**Selection of a crystal by minimum direct gap from crystals that contain aluminium**

We sought, among 12 crystals that contain aluminium, a crystal with a minimum direct gap of 1.581 eV to within 0.100 eV. Candidates were calculated one after another with RPBE using PySCF. These calculations were performed on structures relaxed earlier with PBEsol.

The known values of the mean atomic mass for the candidates are given in the following table.

```
candidate    structure  mean atomic mass (u)
InAlSb2          P-4m2                 96.33
AlSb       zinc blende                 74.37
LiAlO2        P6_3/mmc                 16.48
AlInAsP            R3m                 61.92
GaAlN2            P3m1                 31.18
AlIn2P3             Cc                 58.26
AlCuO2        P6_3/mmc                 30.63
NaAlH4        P4_2/nmc                  9.00
AlAs       zinc blende                 50.95
AlIn2As3            Cc                 80.23
AlGaInN3          P3m1                 42.26
Sc3AlN4           Cmmm                 27.23
```

Among crystals that contain aluminium, a higher mean atomic mass has mostly been found together with a smaller minimum direct gap in earlier results, and the selection of candidates was guided accordingly.

The first candidate, LiAlO2, gives a minimum direct gap of 4.121 eV. With the value above the target, the search moved to AlInAsP, a crystal with a higher mean atomic mass (61.92 u), which gives 0.857 eV. Linear estimation from the two most recent results points to a mean atomic mass of about 51.84 u. Among the remaining crystals, AlAs, with 50.95 u, is closest and gave 2.026 eV. Fitting a straight line to the last two points, the target corresponds to a mean atomic mass near 55.13 u. AlIn2P3, at 58.26 u, is the nearest candidate left and yields 1.488 eV. As this value matches the target within the tolerance, the search ends with this crystal, after four runs in total.